Si2SnC (R3m) and the share of Sn replaced by Ge needed for a target lattice parameter a

At which share of Sn replaced by Ge does the lattice parameter a of Si2SnC (R3m) reach 3.5788 Å, within 0.0100 Å? Calculations with PBE in the unnamed code answer this. Only the settings 0, 33.3, 66.7 and 100 % are available for calculation.

We start at 66.7 % and obtain 3.6101 Å. This exceeds the target. A second setting, 33.3 %, tells us more: it gives 3.6657 Å. Fitting a straight line to the last two runs, we expect the target at about 86 %. The run at 100 %, the nearest setting, returns 3.5570 Å. Neither 66.7 % nor 100 % hits the target within the tolerance, although these neighbouring settings bracket 3.5788 Å. The closest result belongs to 100 %, at 3.5570 Å. Drawing a straight line between the two gives an estimate of about 86 % for where the target lies.